Let's find, for Si (diamond), the biaxial strain in the plane normal to [001] at which the volume per atom is 19.66 Å³, allowing 0.05 Å³ either way. The calculations are done with PBEsol in the unnamed code. Here the choice is fixed in advance: a run is possible at -3, -2.5, -1.5, 0 and +1.5 % and at no other setting.

First we try 0 %, which gives 20.05 Å³. With the value too high, and given that stretching a crystal usually gives it more volume, the next setting to try is -1.5 %. It gives 19.69 Å³. That is within the tolerance, so we stop.